The density of ZnPdW6 (P4/mmm) as a function of strain along [110] under uniaxial stress

The question here: at what strain along [110] under uniaxial stress does the density of ZnPdW6 (P4/mmm) reach 16.958 g/cm³, within 0.004 g/cm³? We answer it with PBE calculations in VASP. In this set of calculations, runs are possible at -2.4, -1.6, -0.8 and 0 % and nowhere in between.

The first run, at 0 %, gives 16.899 g/cm³. So far the result is too low. We know that stretching a crystal usually lowers its density. That points us to -1.6 %, and this run gives 16.957 g/cm³. That meets the target, so we stop after two runs.